Screening crystals that contain silicon for a target effective hole mass

The question is which of 11 crystals that contain silicon has an effective hole mass of 1.743 mₑ, within 0.090 mₑ. I calculate the effective hole mass with r2SCAN in the unnamed plane-wave code, one candidate at a time. The minimum direct gap of each candidate is known from earlier calculations and appears in the table below.

```json
[
  {"candidate": "LuYSi2O7", "structure": "C2", "minimum direct gap (eV)": 5.376},
  {"candidate": "Cd2Si2AsP3", "structure": "C2", "minimum direct gap (eV)": 1.532},
  {"candidate": "GeSiC2", "structure": "P3m1", "minimum direct gap (eV)": 4.171},
  {"candidate": "HfPtSi", "structure": "half-Heusler", "minimum direct gap (eV)": 2.466},
  {"candidate": "TiCd2SiO6", "structure": "Fm-3m", "minimum direct gap (eV)": 1.266},
  {"candidate": "Si3SnO8", "structure": "Immm", "minimum direct gap (eV)": 4.563},
  {"candidate": "SiGe2SnO8", "structure": "C2/m", "minimum direct gap (eV)": 2.761},
  {"candidate": "HfZn2SiO6", "structure": "R3", "minimum direct gap (eV)": 4.180},
  {"candidate": "ScInSi2O7", "structure": "C2", "minimum direct gap (eV)": 4.313},
  {"candidate": "BaNa2SiTe4", "structure": "I-42m", "minimum direct gap (eV)": 1.387},
  {"candidate": "MgSiAs2", "structure": "I-42d", "minimum direct gap (eV)": 1.526}
]
```

Among crystals that contain silicon, a larger minimum direct gap mostly goes with a larger effective hole mass, according to earlier results. That guides which candidate I try. For LuYSi2O7, the first candidate, the effective hole mass comes out at 2.555 mₑ. Since the result lies above the target, I pick GeSiC2, whose minimum direct gap is smaller at 4.171 eV. It gives 0.536 mₑ. Going by a straight line through the last two results, the target lies near a minimum direct gap of 4.891 eV. The closest remaining candidate is Si3SnO8, at 4.563 eV, which gives 1.352 mₑ. After three runs, the search ends without a match. The results so far and the rule behind the search point to a crystal with a minimum direct gap between 4.563 eV and 5.376 eV, but none of the untried candidates lies in that range. The closest value comes from Si3SnO8, at 1.352 mₑ.